Target: a mean nearest-neighbour distance of 2.03 Å for GaAgO2 (R-3m), within 0.01 Å. Calculations with r2SCAN in the unnamed code search over share of Ga replaced by La. Available settings for runs: 0, 33.3, 66.7 and 100 %, and none in between.

The first run, at 33.3 %, gives 2.07 Å. That is too high, and one run does not show which way to go. A second run at 66.7 % gives 2.10 Å. That step went the wrong way. Crossing to the other side, at 0 %, gives 2.02 Å. That meets the target of 2.03 Å within tolerance. The search stops here, after three runs. Interpolation between the runs gives about 6.7 % for exactly 2.03 Å.

Table of runs, in order of execution:

```
share replaced (%)  mean nearest-neighbour distance (Å)
33.3                                               2.07
66.7                                               2.10
0                                                  2.02
```